Calculations with PBE in VASP 6.6.1 are performed on one candidate at a time to find which of 11 crystals that contain magnesium has a band gap of 1.4 eV, within 0.1 eV. For each candidate, the mean nearest-neighbour distance obtained in earlier calculations is given in the table below.

```
candidate          mean nearest-neighbour distance (Å)
Na2MgSnSe4 (C2/m)                                 2.79
MgPb4Te2Se3 (Cm)                                  2.93
Sr2MgMoO6 (I4/m)                                  2.08
Mg2InTl (F-43m)                                   3.22
MgZnSiO4 (Imma)                                   1.80
MgSnSe2 (R-3m)                                    2.86
Mg3CdSe2S2 (P3m1)                                 2.52
MgCdS2 (R-3m)                                     2.66
Mg2SbBr (R-3m)                                    2.93
MgGeO2 (Amm2)                                     2.09
MgCdSn2O6 (R3)                                    2.09
```

Earlier results for crystals that contain magnesium show that those with a larger mean nearest-neighbour distance mostly have a smaller band gap. This trend was used to guide the choice of candidates.

1. For Mg2SbBr, the first crystal calculated, the band gap comes out as 0.0 eV.
2. The value is too low, and Mg3CdSe2S2, having a smaller mean nearest-neighbour distance of 2.52 Å, is therefore examined. It gives 2.1 eV.
3. Linear estimation based on the previous two results points to a mean nearest-neighbour distance of about 2.66 Å. Accordingly, MgCdS2, with 2.66 Å, is calculated next, giving 1.4 eV.

This crystal is therefore the one that was sought, and the search was concluded after three runs.